**Computational screening of crystals that contain aluminium by minimum direct gap**

Among 14 crystals that contain aluminium, we search for one with a minimum direct gap of 3.606 eV within 0.100 eV. Candidates are computed one by one using TPSS in VASP 6.6.1. Crystal structures were relaxed beforehand with PBEsol.

Below, the candidates are listed with their known mean atomic mass.

| candidate | mean atomic mass (u) |
|---|---|
| AlGaAsN (I2_12_12_1) | 46.4 |
| LaLuAl2O6 (Fm-3m) | 46.4 |
| Al2InAs2P (P3m1) | 58.3 |
| YSc2AlO6 (P-6m2) | 30.2 |
| AlGa2InSe6 (Cm) | 75.5 |
| LaAl2BiO6 (P-3m1) | 49.8 |
| AlInP2 (Pmc2_1) | 50.9 |
| Al2GaAs3 (I-4m2) | 58.1 |
| AlGa3O6 (R3) | 33.2 |
| Al2O3 (R-3c) | 20.4 |
| AlGa3O6 (Cm) | 33.2 |
| AlIn3As4 (R3m) | 83.9 |
| AlGaO3 (R3m) | 28.9 |
| AlN (wurtzite) | 20.5 |

Earlier results for crystals that contain aluminium indicate that those with a higher mean atomic mass mostly have a smaller minimum direct gap, which is used to guide the search. The first candidate, LaAl2BiO6, gives a minimum direct gap of 2.630 eV. Next is AlGa3O6 (R3), whose mean atomic mass of 33.2 u is lower. Its result is 3.640 eV. The result matches the target of 3.606 eV, so this crystal is the one sought.